For BaZrO3 (cubic perovskite), the pressure was sought at which the mean nearest-neighbour distance equalled 2.265 Å to within 0.002 Å. The mean nearest-neighbour distance was calculated with rigid-ion Morse using LAMMPS. Only the settings 0, 3, 6 and 12 GPa were accessible to the calculations.

The search began at 0 GPa, where the result was 2.272 Å.

The current value was too high, and because pressure usually brings the atoms closer together, the search turned to the side this implied. At 3 GPa the result was 2.260 Å.

No available setting met the tolerance. The target, 2.265 Å, fell between the results at 0 GPa and 3 GPa, and of these 3 GPa came nearest, giving 2.260 Å. Linear interpolation between them suggested a setting of about 1.7 GPa.